**The pressure at which TiSO5 (Pnma) reaches a target lattice parameter a**

For TiSO5 (Pnma), we search for the pressure that brings the lattice parameter a to 11.108 Å. A result within 0.008 Å counts as a match. The method is MACE-MPA-0+D3(BJ), and the program is MACE 0.3.16. Only the following settings are possible for the runs: 0, 1.5, 3, 4.5 and 6 GPa.

We start at 0 GPa. The result is 11.166 Å. It is known that pressure usually shortens the lattice parameters. The current value is too high, so the next setting was 3 GPa. This run gave 11.090 Å. The target falls between the runs at 0 GPa and 3 GPa. The next run is at 1.5 GPa, in between. It gives 11.130 Å. The search ends without a match. The target is 11.108 Å. The results for 1.5 GPa and 3 GPa lie on either side of it, but neither is close enough. The best is 3 GPa, which gave 11.090 Å. Linear interpolation puts the target at about 2.3 GPa.